Among 10 crystals that contain calcium, one with a volume per atom of 27.679 Å³ is sought, within 0.800 Å³. The candidates are calculated one by one with PBEsol in VASP. For every candidate, the mean atomic mass is already available. The list follows.

| candidate | structure | mean atomic mass (u) |
|---|---|---|
| CaCr4O8 | R-3m | 29 |
| Ca2BrCl3 | P-6m2 | 44 |
| CaTe | rock salt | 84 |
| Ca3Ag2AuSb2P | Pm | 90 |
| CaTi2PbO6 | Cmcm | 44 |
| Ca3MgO4 | Pmmm | 26 |
| CaAg2SiO4 | I-42m | 43 |
| Ca2LiTl | Heusler | 73 |
| CaZrO2F2 | R3m | 34 |
| CaY4CdSe8 | F-43m | 81 |

The choice of candidate relies on earlier results for crystals that contain calcium. In those results, the volume per atom is mostly larger where the mean atomic mass is higher.

1. First, CaCr4O8 is calculated. It gives 12.155 Å³.
2. This is too low. So a crystal with a higher mean atomic mass is next: Ca2LiTl, with 73 u. It gives 27.572 Å³.

This matches the target of 27.679 Å³ within the tolerance. The search ends with this crystal.